### On the density of crystals with the rock-salt structure and the choice of a crystal with a set value

Which of 11 crystals with the rock-salt structure comes to a density of 7.77 g/cm³, within 0.20 g/cm³, was determined through successive HISS calculations in the unnamed plane-wave code, one candidate per run.

The candidates are listed below together with their known mean atomic masses.

```
candidate	mean atomic mass (u)
ZrN	52.62
NiSe	68.83
HgS	116.33
ZnS	48.72
GaN	41.87
PbS	119.63
VC	31.48
NiS	45.38
TaC	96.48
GaP	50.35
CdO	64.20
```

Earlier results for crystals with the rock-salt structure show that those with a higher mean atomic mass mostly have a higher density, and this trend guided the choice.

Starting with VC, the calculation gives a density of 6.13 g/cm³. Since the value falls short of the target, the next candidate is GaP, whose mean atomic mass is higher at 50.35 u. Its result is 5.08 g/cm³. For GaP, the value went in the opposite direction to that expected, so the mean atomic mass alone does not determine the outcome. As the value is below the target, NiSe is chosen next for its higher mean atomic mass of 68.83 u, and it gives 7.71 g/cm³. Its result meets the target of 7.77 g/cm³ within the tolerance, which identifies it as the crystal sought.